The question is which strain along [0001] under uniaxial stress gives WMo2N3 (P-6m2) a density of 11.330 g/cm³, within 0.007 g/cm³. Runs at several settings with SevenNet-l3i5 in SevenNet 0.13.0 answer it. For reference, the available settings are -3, -2, -1 and 0 %, and no others.

We begin at 0 %, which gives 11.268 g/cm³.
So far the result is too low, and stretching a crystal usually lowers its density. The search therefore continues with −1 %, and the value becomes 11.307 g/cm³.
A straight line through the last two runs reaches the target at about −1.6 %. The nearest available setting is −2 %, which gives 11.343 g/cm³.
No setting meets the target of 11.330 g/cm³. The neighbouring settings −2 % and −1 % give results on either side of it, and both fall outside the tolerance. Of these, −2 % comes closest at 11.343 g/cm³. Interpolating linearly, the target would be reached at about −1.6 %.

For reference, the runs above are collected below in the order they were made.

| strain (%) | density (g/cm³) |
|---|---|
| 0 | 11.268 |
| −1 | 11.307 |
| −2 | 11.343 |